This search goes through 13 crystals of space group Pm-3m to find a bulk modulus of 195.73 GPa within 7.00 GPa. The calculations use SevenNet-l3i5 in SevenNet 0.13.0, one candidate at a time.

Earlier calculations provide the mean nearest-neighbour distance for every candidate. The following table collects these values.

```
candidate  mean nearest-neighbour distance (Å)
Hf3NbN4                                   2.26
Cr3InN4                                   2.17
Y4PTe3                                    3.03
Mg3ZnO4                                   2.14
Ca3SnO                                    2.63
YB6                                       1.83
Sc3InN                                    2.42
Y3TiN4                                    2.39
GaW3C                                     2.25
AlFe3C                                    2.03
NdNi3C                                    2.17
Mn4N                                      2.03
Ca3BiN                                    2.66
```

Earlier results for crystals of space group Pm-3m show that those with a larger mean nearest-neighbour distance mostly have a lower bulk modulus. This guides the choice among the candidates. Starting with GaW3C, the result is 231.58 GPa. This result is too high, so the next candidate should have a larger mean nearest-neighbour distance. It is Sc3InN, with a mean nearest-neighbour distance of 2.42 Å, and gives 91.51 GPa. A linear estimate gives a mean nearest-neighbour distance of about 2.29 Å. Among the remaining candidates, Hf3NbN4 comes closest at 2.26 Å. It gives 270.89 GPa. From a straight line through the last two results, the target lies at a mean nearest-neighbour distance of about 2.33 Å. The next candidate is Y3TiN4, with 2.39 Å. Its result is 190.03 GPa. This value is within the tolerance. The search ends with this crystal, after four runs.